Using HSE06 in the unnamed code, we calculate the gap between filled and empty levels of 11 point defects in crystals that contain silicon one after the other until one reaches 0.84 eV within 0.20 eV.

For each candidate, the distance to the site's neighbours is already known from previous calculations. The table collects these values.

```
candidate      crystal structure                      defect  mean distance to neighbours (Å)
Si3N4                       P31c  Pd-doped, cell of 28 atoms                            1.969
SiSn6O8                    F-43m                    16.7% Ge                            1.867
SiO2                        C2/c                    2.78% Br                            2.548
ZnAg2SiO4                     Pc  Cd-doped, cell of 32 atoms                            2.154
Ca3SiO                      Imma                     8.33% S                            2.581
MgCu2SiS4                 Pmn2_1   B-doped, cell of 32 atoms                            1.941
Si2CN4                      Aea2  Ge-doped, cell of 28 atoms                            1.640
Ag2HgSiTe2Se2                 C2  Al-doped, cell of 32 atoms                            2.599
SiC2N4                     Pn-3m  Ge-doped, cell of 56 atoms                            1.617
CdCuAgSiTe4                  I-4  Au-doped, cell of 40 atoms                            2.757
MgSiN2                    Pna2_1  Ge-doped, cell of 32 atoms                            2.222
```

The choice of the next candidate follows a trend seen in earlier results for point defects in crystals that contain silicon: a larger distance to the site's neighbours mostly comes with a smaller gap between filled and empty levels. A first calculation, for Ge-doped MgSiN2, returns 1.31 eV. The value lies above the target. We therefore choose SiO2 with 2.78% Br, with a larger distance to the site's neighbours of 2.548 Å, and obtain 2.73 eV. Contrary to the rule of thumb, SiO2 with 2.78% Br takes us further from the target. The distance to the site's neighbours alone does not decide the outcome, and the search goes on. Since the result exceeds the target, the next candidate has a larger distance to the site's neighbours. We take Au-doped CdCuAgSiTe4 (2.757 Å) and find 0.00 eV. Drawing a straight line through the two latest results, we expect the target at a distance to the site's neighbours of roughly 2.693 Å. Al-doped Ag2HgSiTe2Se2, with 2.599 Å, lies nearest among the rest. It yields 0.00 eV. The value lies below the target. We therefore choose Ca3SiO with 8.33% S, with a smaller distance to the site's neighbours of 2.581 Å, and obtain 0.73 eV. This crystal matches the target 0.84 eV and ends the search after five runs.